# On the choice of pressure that gives Ba2ZrTiO6 (P4/mmm) a desired volume per atom

The question here is at which pressure the volume per atom of Ba2ZrTiO6 (P4/mmm) reaches 13.598 Å³, within 0.050 Å³, and calculations with PBEsol in ABINIT are used to answer it. At our disposal are runs at the settings 0, 4, 8, 12 and 16 GPa and at no others, and it is within this set that the answer has to be found.

The first run, at 16 GPa, gives 12.537 Å³.
It is known that pressure lowers the volume per atom. With the current value too low, this fixes the side on which the search must continue, and the run with 12 GPa returned 12.757 Å³.
Drawing a straight line through the last two points, one expects the target near -3.3 GPa. The run at 0 GPa, the nearest setting to this, yields 13.564 Å³.
This lies within the tolerance, and the search ends here.

A complete record of the runs, listed in the order of their execution, is given in the table below.

<table>
<tr><th>pressure (GPa)</th><th>volume per atom (Å³)</th></tr>
<tr><td>16</td><td>12.537</td></tr>
<tr><td>12</td><td>12.757</td></tr>
<tr><td>0</td><td>13.564</td></tr>
</table>